At which biaxial strain in the (0001) plane does the maximum zone-centre phonon frequency without LO shift of GaInO3 (R3c) reach 648.5 cm⁻¹, within 4.0 cm⁻¹? Calculations with PBEsol in VASP answer this. The available settings are limited to -3, -1.5, 0, +1.5 and +3 %.

The search starts at 0 %, which gives 632.3 cm⁻¹.

With the result too low and only one run so far, a second is made at −3 %: 670.6 cm⁻¹.

A linear estimate points to roughly −1.3 %, so the next run is at the nearest setting, −1.5 %. It gives 651.0 cm⁻¹.

This lies within the tolerance of the target, so the search ends.